## Which of the crystals that contain tellurium has the wanted formation energy

Which of 15 crystals that contain tellurium has a formation energy of −0.204 eV/atom, to within 0.020 eV/atom? The formation energy is calculated with PET-OMat-S+D3(BJ) in UPET, one candidate at a time.

Known in advance for every candidate is its mean atomic mass, given here.

\begin{tabular}{lrr}
\hline
candidate & structure & mean atomic mass (u) \\
\hline
Hg6TeS5 & P31m & 124.3 \\
MoTeSe & Cm & 100.8 \\
Bi2As2Te3Se3 & Cm & 118.8 \\
InSb3Te4Se2 & Cm & 114.8 \\
Te7Se5 & P1 & 107.3 \\
WTeSe & P-3m1 & 130.1 \\
Cd5PbTeSe3S2 & Cm & 99.8 \\
Ga4Te2SeS & P3m1 & 80.6 \\
Cd6Te5Se & P31m & 116.0 \\
In8Te4Se3S & P3m1 & 106.1 \\
InBi2SbTe6 & Cm & 142.0 \\
In2TeS & P3m1 & 97.3 \\
Zn2HgTe2Se & I-4m2 & 110.9 \\
Al3Ga5Te2Se3S3 & P3m1 & 63.6 \\
KInTe2 & I4/mcm & 102.3 \\
\hline
\end{tabular}

Earlier results for crystals that contain tellurium show that those with a higher mean atomic mass mostly have a higher formation energy. This guides the choice here, though the rule is drawn from crystals that contain tellurium only.

WTeSe is calculated first and gives −0.290 eV/atom. Below the target, so the search moves to a higher mean atomic mass. InBi2SbTe6, with 142.0 u, gives −0.201 eV/atom. The crystal matches the target of −0.204 eV/atom, so no further crystals need checking.